Out of 8 crystals of space group R3m, we want the one with an effective hole mass of 0.21 mₑ, within 0.05 mₑ. Candidates are calculated in turn with AM05, using VASP.

The table shows the minimum direct gap of every candidate, taken from earlier calculations.

```
candidate   minimum direct gap (eV)
Ga3In2P5                        0.8
Al4CdAs4S                       1.5
BaTiO3                          2.8
ZrHfGe2O6                       3.7
Al4CdAs4Te                      0.8
ZrSiC2                          1.0
ZrHfSn2O6                       2.7
CuAgCl2                         0.4
```

Among crystals of space group R3m, a larger minimum direct gap has mostly gone with a larger effective hole mass in earlier results. That guides which candidate we try.

The first candidate is ZrHfGe2O6, and its effective hole mass comes out as 1.53 mₑ.

Above the target, so a smaller minimum direct gap is next: Ga3In2P5 with 0.8 eV. Result: 0.22 mₑ.

So this crystal is the one we were looking for.